# Screening crystals of space group P1 for a chosen shear modulus

Using PBEsol in the unnamed plane-wave code, we calculate the shear modulus of 13 crystals of space group P1 one at a time until we find one that reaches 347.9 GPa within 3.0 GPa.

Before starting, we list the volume per atom of each candidate, which is known from earlier calculations.

```
candidate	volume per atom (Å³)
BeCu2GeTeSe3	21.09
Li2ZnGeTe2Se2	25.89
B3PC6N2	6.60
Y5In3O12	13.20
AlGaCu2SeS3	18.91
AlInCu2SeS3	20.11
AlGa3InBP6	19.20
Si3GeN4O2	12.39
AlTlCu2SeS3	20.59
Zn3Be2CdTe6	26.71
MgZnCd2TeSe3	27.51
Hf3TiSe8	21.76
Mg2GeSnAs3P	25.34
```

Within crystals of space group P1, earlier results show that a lower shear modulus is mostly found together with a larger volume per atom, and we let this guide the choice.

The search opens with AlInCu2SeS3, whose calculated shear modulus is 29.2 GPa.

Since the value is too low, the search turns to a smaller volume per atom, choosing Si3GeN4O2 (12.39 Å³). It gives 83.4 GPa.

As the last result is too low, we pick B3PC6N2, whose volume per atom of 6.60 Å³ is smaller, and find 347.1 GPa.

With this result inside the tolerance, we have found the crystal we were looking for.